The question now is which of 11 crystals of two elements has an exciton binding energy of 1.225 eV, to within 0.040 eV. I calculate the exciton binding energy with G0W0+BSE in VASP 6.6.1, one candidate at a time. The geometries used here come from an earlier relaxation with HSE06, which is a different method. Earlier calculations give me the refractive index at 589 nm with excitons for each candidate, as follows.

| candidate | structure | refractive index at 589 nm, with excitons |
|---|---|---|
| TiO2 | Pnma | 2.5 |
| GeO2 | P4_12_12 | 1.6 |
| Ta2O5 | C2/c | 2.4 |
| Y2O3 | P-3m1 | 2.0 |
| TiO2 | P6_3/mmc | 1.8 |
| GeO2 | I-42d | 1.7 |
| ZrO2 | rutile | 2.2 |
| GeS2 | P4_12_12 | 2.5 |
| SiO2 | P6_3/mmc | 1.5 |
| SiO2 | I-42d | 1.5 |
| Ta2O5 | C2/m | 2.0 |

I rely on a pattern seen earlier for crystals of two elements: those with a higher refractive index at 589 nm with excitons mostly show a smaller exciton binding energy.

I start with Y2O3, whose exciton binding energy comes out at 0.680 eV.

That is too low, so I turn to a crystal with a lower refractive index at 589 nm with excitons: SiO2 (P6_3/mmc), at 1.5. It gives 1.510 eV.

A straight line through the last two results puts the target at a refractive index at 589 nm with excitons of about 1.7. Of the crystals left, GeO2 (I-42d) comes nearest, at 1.7, and it gives 1.212 eV.

This is close enough to the target of 1.225 eV, so I stop here with this crystal after three runs.